**Selecting a crystal from crystals that contain germanium by its mean nearest-neighbour distance**

The aim is to find, among 16 crystals that contain germanium, a crystal with a mean nearest-neighbour distance of 2.38 Å, accepted within 0.04 Å. Each candidate is calculated separately with PBEsol, using VASP. The search is guided by the mean atomic mass, which is known for each candidate and listed here.

```
candidate	structure	mean atomic mass (u)
RbGe2AsBr2	P-6m2	77.6
Si5GeSn2	P3m1	56.3
Ag2Ge2O3	R-3m	58.4
Si5Ge3	P3m1	44.8
Pt6SiGe2	P-6	149.3
GeSn3	I-42d	107.2
CoGe	zinc blende	65.8
ZnGeO2	Cmc2_1	42.5
Si2GeSn5	I-42m	90.3
V12CdHgGe2	Fm-3	66.8
GePb	P-3m1	139.9
CaGeN2	R-3m	35.2
Zn3Al2Ge3N8	Pm	36.3
GeB4	R-3m	23.2
NaGe2N3	Cmc2_1	35.0
Si3Ge3C2	P3m1	40.8
```

Previous results for crystals that contain germanium point to a common trend, in which candidates with a higher mean atomic mass mostly have a larger mean nearest-neighbour distance. This trend is used to pick the next candidate.

For the first candidate, NaGe2N3, the calculation gives 1.92 Å.

The result is below the target. The search therefore moves to a crystal with a higher mean atomic mass, RbGe2AsBr2 (77.6 u), which gives 2.96 Å.

By a straight line through the two latest results, the target lies near a mean atomic mass of 53.8 u. So next is Si5GeSn2, at 56.3 u: 2.44 Å.

The last result exceeds the target, so Si5Ge3 is calculated next, with a lower mean atomic mass of 44.8 u. It gives 2.38 Å.

That meets the target of 2.38 Å within the tolerance, and the search stops after four runs.